Using r2SCAN in GPAW 26.7.0, I searched for the biaxial strain in the (001) plane that brings the volume per atom of Al8Cu2PtRu (C222) to 14.816 Å³, within 0.020 Å³. The settings are limited to -2.25, -1.5, -0.75 and 0 %, so any run has to use one of them.

I started at 0 %, which gave 15.194 Å³. The current value is too high. Stretching a crystal usually gives it more volume, so I chose -1.5 % as the next setting. It gave 14.951 Å³. A linear estimate from the last two runs points to about -2.33 %. I used -2.25 %, the closest available setting, and it gave 14.822 Å³. Since this lies within the tolerance, no further runs were needed. The search took three runs in total.